Tuning of MgGeO3 (Pnma) toward a target transverse strain by means of the strain along [001] under uniaxial stress

The aim is to identify the strain along [001] under uniaxial stress for which the transverse strain of MgGeO3 (Pnma) equals 0.683 % to within 0.070 %. This is addressed by calculations with CP2K at the PBE+D3 level. Only the settings -3, -1.5, +1.5 and +3 % could be sampled in the runs.

The first calculation, at +1.5 %, gives -0.327 %. Because a crystal that is stretched in one direction usually shrinks across it, and the current value is too low, the search was moved to -3 %. There, 0.729 % was obtained. The target value, 0.683 %, is thus reached within the tolerance, and the search was stopped.